## Dependence of the band gap of LiAlO2 (R-3m) on the strain along [1-100] under uniaxial stress

At which strain along [1-100] under uniaxial stress does the band gap of LiAlO2 (R-3m) come to 7.85 eV, within 0.01 eV? I answered this with calculations using HSE06@PBE in GPAW. I took the geometries from a prior relaxation with PBE. Only 0, +0.8, +1.6 and +2.4 % can be used as settings.

At 0 %, the first calculation yields 7.95 eV. First run: an extreme setting, and the value is too high. There is nothing further out in that direction, so the search moves the other way. +1.6 % gives 7.76 eV. Drawing a straight line through the two most recent results puts the target at roughly +0.84 %. The nearest setting I can use is +0.8 %. It gives 7.85 eV. This falls within the tolerance, which ends the search after three runs.